To find which of 8 crystals that contain cobalt has an elastic constant C12 of 118 GPa, within 4 GPa, we run rev-vdW-DF2 calculations in VASP 6.6.1 on one candidate at a time.

From earlier calculations we already know the volume per atom for each candidate:

| candidate | structure | volume per atom (Å³) |
|---|---|---|
| CoI2 | CdI2 type | 26.703 |
| CoGe | P2_13 | 12.372 |
| AlCo | CsCl type | 11.400 |
| CoRu2Sn | Heusler | 14.500 |
| CoBr2 | CdI2 type | 23.710 |
| FeCoTe2 | P-4m2 | 21.328 |
| CoCl2 | R-3m | 19.937 |
| CoCl2 | CdI2 type | 19.858 |

Earlier results show a rule for crystals that contain cobalt: if the volume per atom is larger, the elastic constant C12 is mostly lower. The choice follows this rule.

We start with AlCo. Its elastic constant C12 comes out as 134 GPa. To come down, we choose CoGe, whose volume per atom is larger, at 12.372 Å³. Its result is 120 GPa. This crystal meets the target within the tolerance, and the search ends after two runs.